Finding the strain along [0001] under uniaxial stress that gives LuZn3As2P (P-6m2) a chosen mean nearest-neighbour distance

Using PET-OMAD-S in UPET 0.3.1, I searched for the strain along [0001] under uniaxial stress at which LuZn3As2P (P-6m2) has a mean nearest-neighbour distance of 2.372 Å, with a tolerance of 0.001 Å. The calculations were limited to the settings -1, -0.5, 0, +0.5 and +1 %. Any answer therefore refers to one of these values rather than to a point in between.

The first run, at 0 %, gives 2.385 Å.

It is known that stretching a crystal usually moves its atoms apart. As the result up to this point was too high, this pointed towards −1 %, which gave 2.372 Å. This is within the tolerance, so the search ended here.